For NbMoSe3S (P3m1), the biaxial strain in the (0001) plane is varied until the mean nearest-neighbour distance is 2.5165 Å within 0.0020 Å. Each run is a rev-vdW-DF2 calculation in CP2K. We can run at -3, -1.5, 0, +1.5 and +3 %, nothing in between.

A first calculation at 0 % yields 2.5365 Å. Current result too high, and stretching a crystal usually moves its atoms apart, so the search moves to −3 %. Result: 2.5168 Å. This is within the tolerance, so the search ends.